The question here is at which pressure the minimum optical phonon frequency of HfZn2SnO6 (R3) reaches 93.35 cm⁻¹, within 2.00 cm⁻¹, and we answer it with PBEsol calculations in VASP. The calculations can only be carried out at 0, 4, 8 and 16 GPa, so the answer has to come from among these settings.

Starting from 0 GPa, the result is 82.11 cm⁻¹.

The first run used the setting at the very end of the range, and its result came out too low. That leaves only the settings on one side of it, so the next run used 4 GPa, which gave 93.35 cm⁻¹. This lies within the tolerance of the target, so the search ends here, after two runs.